Tuning the in-plane stress of SrY2CoO5 (Immm) by biaxial strain in the (001) plane

At which biaxial strain in the (001) plane does SrY2CoO5 (Immm) have an in-plane stress of -4.07 GPa, within 0.70 GPa? To be answered by PBEsol calculations in the unnamed code. Runs are available only at -2.4, -1.2, +1.2 and +2.4 %.

At -2.4 %: -8.13 GPa. Because more stretching needs more tensile stress, a value that is too low calls for a step toward +1.2 %. Run at +1.2 %: 3.44 GPa. A line through the last two results gives about -1.1 %. Nearest setting is -1.2 %, result -3.85 GPa. This is within the tolerance around the target of -4.07 GPa, so the search ends here after three runs.